Matching a target density of states near the Fermi level within crystals of space group P3m1

Task: among 11 crystals of space group P3m1, find one with a density of states near the Fermi level of 0.39 states/eV per atom, within 0.02 states/eV per atom. Method: rev-vdW-DF2. Program: VASP 6.6.1. One candidate per run. Before these calculations, the structures had been relaxed with PBEsol.

For every candidate, the mean atomic mass is known in advance. It is listed below.

<table>
<tr><th>candidate</th><th>mean atomic mass (u)</th></tr>
<tr><td>Si7C</td><td>26.08</td></tr>
<tr><td>SnGeSiC</td><td>57.86</td></tr>
<tr><td>In2AuPd2</td><td>127.89</td></tr>
<tr><td>NbSiGeC</td><td>51.41</td></tr>
<tr><td>In2Cu2Au</td><td>110.74</td></tr>
<tr><td>MnHgTeSe</td><td>115.52</td></tr>
<tr><td>TiSiGeC</td><td>40.15</td></tr>
<tr><td>ZrHf2MoN4</td><td>75.02</td></tr>
<tr><td>Si7Sn</td><td>39.41</td></tr>
<tr><td>In2Ni2Au</td><td>108.80</td></tr>
<tr><td>In2Co2Au</td><td>108.90</td></tr>
</table>

For crystals of space group P3m1, earlier results link mean atomic mass and density of states near the Fermi level. A higher mean atomic mass mostly comes with a higher density of states near the Fermi level. The choice below follows this. MnHgTeSe is calculated first. The density of states near the Fermi level is 0.28 states/eV per atom. This is too low. The next choice is In2AuPd2, whose mean atomic mass is higher, at 127.89 u. It gives 0.39 states/eV per atom. This crystal meets the target. The search is complete.